**Finding the biaxial strain in the (001) plane that gives Zn2SeS (P-4m2) a chosen mean nearest-neighbour distance**

We seek the biaxial strain in the (001) plane at which Zn2SeS (P-4m2) has a mean nearest-neighbour distance of 2.3541 Å, to within 0.0010 Å, and we use PBEsol in GPAW 26.7.0 to find it. Our calculations admit no settings other than -1, 0, +1 and +2 %.

At 0 %, the starting point, the calculation yields 2.3579 Å.

The value so far is too high. Since stretching a crystal usually moves its atoms apart, the next run moves to -1 %, which gives 2.3513 Å.

Both -1 % and 0 %, two adjacent settings, miss the tolerance, although their results enclose the target 2.3541 Å. The best available choice is -1 %, with 2.3513 Å. Linear interpolation between the two results gives about -0.6 % as the point where the target lies.